## Finding a wanted band gap among crystals of three elements

This section searches 15 crystals of three elements for a crystal with a band gap of 1.90 eV, allowing a deviation of 0.20 eV. Calculations with HSE06 in the unnamed plane-wave code are carried out for one candidate after another. Structural relaxation was done separately, with PBEsol, before the properties were calculated.

The following table gives the known mean atomic mass of every candidate.

```
candidate         mean atomic mass (u)
LiMn2O3 (C2/c)                   27.47
Ca2TeSe (P-6m2)                  71.68
HfSiSe (P4/nmm)                  95.18
MnPtTe2 (Pmma)                  126.30
InAu12Sb3 (Fmm2)                177.73
Li3PO4 (Pmn2_1)                  14.47
Al3FeNi4 (Cmmm)                  46.45
Cs2PbS3 (Cmcm)                   94.87
SrTiO3 (Amm2)                    36.70
HfSiO4 (Cmmm)                    45.10
HfSnO4 (P2_1/m)                  60.20
Y3AlN4 (R-3m)                    43.72
Ga3Sb2P (P3m1)                   80.61
AlGa2As3 (Pm)                    65.20
WTeO6 (Fm-3m)                    50.93
```

In earlier results for crystals of three elements, those with a higher mean atomic mass mostly had a smaller band gap. The search relies on this trend when choosing candidates. The calculation for HfSnO4, the first candidate, gives 4.61 eV. This is too high, so the next candidate should have a higher mean atomic mass: HfSiSe, with 95.18 u. It gives 0.00 eV. Drawing a straight line through the two most recent results points to a mean atomic mass near 80.76 u. Among the crystals left, Ga3Sb2P, at 80.61 u, is nearest, and its result is 0.00 eV. This is too low, so the next candidate should have a lower mean atomic mass: AlGa2As3, with 65.20 u. It gives 1.77 eV. This is close enough to the target of 1.90 eV, and the search among the crystals ends here.